The aim is to identify, among 13 crystals that contain tungsten, one whose density of states near the Fermi level equals 0.09 states/eV per atom within 0.01 states/eV per atom. Each candidate is calculated separately in VASP using MS2. The crystal structures had been relaxed with PBEsol before these calculations were performed.

The values of the mean atomic mass, known beforehand for all candidates, are given in the table below.

```
candidate  structure  mean atomic mass (u)
TaWMo3P5        P3m1                    81
MnWSeS          P3m1                    87
WMo             Ama2                   140
NbWMo5          Fmm2                   108
Nb2W5           C2/m                   158
ZrWN2          P-3m1                    76
TaW4N5         P-6m2                    99
WMoSi3Ge          Cm                    73
WMoN3F3           Cm                    47
ZrWN2          P-6m2                    76
ZrWGe           Ima2                   116
TaW3CN3           Cm                    98
TaCo6W         P-6m2                    90
```

The search is guided by earlier results for crystals that contain tungsten: in these, a higher mean atomic mass is mostly accompanied by a higher density of states near the Fermi level.

TaW4N5 is taken as the starting candidate, and its density of states near the Fermi level is found to be 0.44 states/eV per atom. That is too high, so the next candidate has a lower mean atomic mass: WMoSi3Ge, at 73 u. It gives 0.09 states/eV per atom. The deviation from the target is within the tolerance, which identifies this crystal as the one sought.